The aim is to find the biaxial strain in the (0001) plane at which the density of GaInAsP (R3m) equals 4.874 g/cm³, within a tolerance of 0.020 g/cm³. The calculations use PBEsol in VASP. The set of settings at which calculations were possible is limited to 0, +1.2, +2.4 and +3.6 %.

The search begins at 0 %, where the value obtained is 5.011 g/cm³. The value obtained so far is too high. Since stretching a crystal usually lowers its density, the next run uses +2.4 %, which gives 4.843 g/cm³. The target therefore lies between the results at 0 % and +2.4 %, and the next calculation is placed at +1.2 %, between the two. It gives 4.928 g/cm³. No setting satisfies the requirement. The target, 4.874 g/cm³, falls between the results obtained with the neighbouring settings +1.2 % and +2.4 %, and neither is within the tolerance. Setting +2.4 % comes nearest, with 4.843 g/cm³. Interpolating linearly between the two gives approximately +2.0 %.